**Search among crystals that contain lead for a set minimum direct gap**

Task: find which of 12 crystals that contain lead has a minimum direct gap of 1.274 eV, within 0.100 eV. The minimum direct gap is calculated for one candidate at a time, with PW91 in FLEUR MaX-R8.1. The input structures had already been relaxed using r2SCAN. The mean atomic mass of each candidate is already known:

```
candidate,structure,mean atomic mass (u)
HfPbO3,cubic perovskite,86.74
BaZr2PbO6,P4/mmm,62.30
ZrHfPb2O6,R3m,78.01
Pb3SeS2,I4/mmm,127.45
PbS,rock salt,119.63
ZrTiPb2O6,Fm-3m,64.95
PbClF,P4/nmm,87.22
BePb2SeS2,P3m1,94.42
SnPbO3,cubic perovskite,74.78
PbF2,Pnma,81.73
LaTiAlPbO6,F-43m,51.70
BaSn2PbO6,P4/mmm,67.79
```

Earlier results on crystals that contain lead are used here. In that group, the minimum direct gap is mostly smaller where the mean atomic mass is higher.

1. First candidate: PbClF. Its minimum direct gap is 3.442 eV.
2. Too high. We choose Pb3SeS2, with a higher mean atomic mass of 127.45 u. It gives 0.382 eV.
3. The last two results, on a straight line, point to a mean atomic mass of about 115.72 u. PbS (119.63 u) is nearest and gives 0.428 eV.
4. Below target. Next candidate: BePb2SeS2, whose mean atomic mass is lower at 94.42 u. Result: 1.279 eV.

The target was 1.274 eV. This crystal meets it, so the search stops.